The target is a maximum zone-centre phonon frequency without LO shift of 905 cm⁻¹, within 30 cm⁻¹, among 12 crystals that contain germanium. We evaluate the candidates singly with PET-MAD-S 1.6 in UPET.

From earlier calculations, the mean nearest-neighbour distance of each candidate is known:

| candidate | mean nearest-neighbour distance (Å) |
|---|---|
| Si4GeSnN8 (R3m) | 1.8643 |
| Si2GeSn (Pmm2) | 2.4522 |
| HfSiGe2 (R3m) | 2.4594 |
| TaSi4Ge4C (Cm) | 2.2087 |
| Si4GeSn3 (Cm) | 2.4897 |
| Ge3SnPb4 (R3m) | 2.7477 |
| Si3Ge4Sn3 (R3m) | 2.4954 |
| HfSi3Ge2C2 (Cm) | 2.0649 |
| Li2WGeSe6 (R3) | 2.4681 |
| CsGeI2Br (Pmmm) | 3.1187 |
| GePb3 (P-4m2) | 2.8300 |
| GaGeSn2 (Cm) | 2.7236 |

The choice follows a trend in earlier results for crystals that contain germanium: a larger mean nearest-neighbour distance usually comes with a lower maximum zone-centre phonon frequency without LO shift.

The first candidate is GaGeSn2, and its maximum zone-centre phonon frequency without LO shift comes out as 166 cm⁻¹. Since the value lies below the target, we choose a smaller mean nearest-neighbour distance and calculate Si4GeSnN8 (1.8643 Å), which gives 922 cm⁻¹. It is the crystal the search is after, so no further candidate is checked.